Calculations with TPSS in Quantum ESPRESSO are used to find out at which pressure the density of states near the Fermi level of Ca2LaPC (P4mm) equals 0.301 states/eV per atom, within 0.008 states/eV per atom. The structures were not relaxed with the same method: that step was done earlier with r2SCAN. Only the following settings are available for runs: 0, 2, 4 and 6 GPa.

The run at 0 GPa comes first and gives 0.074 states/eV per atom.

An initial calculation at the limit of the range gave a value below the target. Only settings in one direction are therefore left, and 4 GPa follows with 0.283 states/eV per atom.

Still short of the target, we go on in the same direction to 6 GPa, which yields 0.303 states/eV per atom.

That is within the tolerance, and the search is complete.

The table below lists every run described above, in the order in which it was carried out.

| pressure (GPa) | DOS within 0.2 eV of the Fermi level (states/eV per atom) |
|---|---|
| 0 | 0.074 |
| 4 | 0.283 |
| 6 | 0.303 |